### Adjustment of biaxial strain in the (110) plane to a target in-plane stress in HgZnTe2 (P-4m2)

The question is at which biaxial strain in the (110) plane the in-plane stress of HgZnTe2 (P-4m2) reaches 0.70 GPa, within 0.10 GPa. It is answered by calculations with PBE in VASP. At settings other than -3, -1.5, +1.5 and +3 %, no runs could be done.

A first run is made at -1.5 %. It gives -0.69 GPa. It is known that more stretching needs more tensile stress. With the current value too low, the search therefore moves to +3 %, where the result is 1.24 GPa. Drawing a straight line through the two most recent results gives an estimate of about +1.7 %. At the nearest available setting, +1.5 %, the value is 0.64 GPa. Since this value satisfies the tolerance, the search terminates after three runs.

The runs are summarized below in the order in which they were performed.

```json
[
  {"strain (%)": -1.5, "in-plane stress (GPa)": -0.69},
  {"strain (%)": 3, "in-plane stress (GPa)": 1.24},
  {"strain (%)": 1.5, "in-plane stress (GPa)": 0.64}
]
```